The mean nearest-neighbour distance of NbC (rock salt) should reach 2.246 Å, within 0.001 Å. The pressure needed for this is found by RPBE calculations in VASP 6.6.1. The available settings are limited to 0, 1.5, 3 and 6 GPa.

Starting at 0 GPa, the result is 2.250 Å.

Because pressure usually brings the atoms closer together, a value that is too high points to the next setting, 1.5 GPa. It gives 2.247 Å. With the target of 2.246 Å met within tolerance, no further run is needed. The search took two runs.